This search looks for the shear strain between [1-100] and [11-20] that gives PtSe2 (CdI2 type) a mean nearest-neighbour distance of 2.5171 Å, to within 0.0010 Å. Each run is a rev-vdW-DF2 calculation in VASP 6.6.1. The possible settings are 0, +1.8, +3.6 and +5.4 %. Values between them were not calculated.

The search starts at 0 %. This gives 2.5394 Å. A result that is too high at an extreme setting leaves settings on one side only. The search therefore continued with +1.8 %. This run gave 2.5317 Å.

A linear estimate from the last two runs puts the target near +5.2 %. The closest setting is +5.4 %, which gives 2.5168 Å. This is close enough to the target. The search took three runs in all.

The following table summarizes the runs. Their order is the order in which they were made.

\begin{tabular}{lr}
\hline
strain (\%) & mean nearest-neighbour distance (Å) \\
\hline
0 & 2.5394 \\
1.8 & 2.5317 \\
5.4 & 2.5168 \\
\hline
\end{tabular}